Looking through crystals of space group P-43m for a set value of isotopically pure lattice thermal conductivity at 300 K

Among 11 crystals of space group P-43m, we look for one with an isotopically pure lattice thermal conductivity at 300 K of 90 W/(m K), to within 10 W/(m K). Each candidate is calculated in turn, with PBEsol in GPAW 26.7.0. We start from known values. Earlier calculations give the following transverse speeds of sound:

```
candidate  transverse speed of sound (km/s)
Si5Ge3                                 4.03
Ga3AlAs4                               2.92
Si3C5                                  8.15
AlGa3Sb4                               2.43
NaLi7Se4                               2.80
GaAl3As4                               3.13
AlB3P4                                 6.05
Na7LiSe4                               2.35
Al3InAs4                               2.88
SiC7                                   9.99
Al3BP4                                 4.82
```

Earlier results give a guide for crystals of space group P-43m: when the transverse speed of sound is higher, the isotopically pure lattice thermal conductivity at 300 K is mostly higher as well. The first candidate is SiC7, and its isotopically pure lattice thermal conductivity at 300 K comes out as 309 W/(m K). Too high, so we move to a lower transverse speed of sound and try Al3BP4 (4.82 km/s), which gives 65 W/(m K). Drawing a straight line through the two latest results, we expect the target near a transverse speed of sound of 5.35 km/s. We take AlB3P4 (6.05 km/s) and get 94 W/(m K). This crystal meets the target, and we stop after three runs.